**Selection from crystals that contain cadmium by band gap**

The aim was to find which of 10 crystals that contain cadmium had a band gap of 3.96 eV, within 0.10 eV. The band gap was calculated for one candidate at a time with B1WC in VASP 6.6.1. These calculations used structures relaxed previously with HSE06. The table below lists the known mean atomic mass of each candidate.

```
candidate      structure  mean atomic mass (u)
GaCdAsS              R3m                 72.28
MgCd2S3             Immm                 57.55
Al3GaCd4As4S4        R3m                 64.26
AlCdAsS              R3m                 61.59
CdSnO3               R-3                 55.82
CdCN2               R-3m                 38.11
HfCdO3               R-3                 67.78
CdSiO3               R-3                 37.70
AlGa3Cd4As4S4        R3m                 69.61
CdPbO3               R-3                 73.52
```

Previous results for crystals that contain cadmium indicated that the band gap mostly fell as the mean atomic mass rose, those with a higher mean atomic mass having a smaller band gap. The search followed this.

CdPbO3 came first and gave a band gap of 1.07 eV. Being too low, the result pointed to a lower mean atomic mass. CdCN2 (38.11 u) was calculated next and gave 3.56 eV. The value was below the target. A lower mean atomic mass was needed, and CdSiO3, at 37.70 u, gave 3.91 eV. That result was within the tolerance, and the search among the crystals ended with this one.